Using UPET with PET-MAD-S 1.6, runs at several settings were made to find the biaxial strain in the (0001) plane at which the mean nearest-neighbour distance of MoN (WC type) is 2.187 Å, within 0.001 Å. Only the settings 0, +0.8, +1.6 and +2.4 % were available for the runs.

At 0 %, the first calculation gives 2.182 Å. Physics gives a clear hint here: stretching a crystal usually moves its atoms apart. With the value too low, the next setting to try was +0.8 %, and it produced 2.187 Å. This is close enough to the target of 2.187 Å, so the search ended after two runs.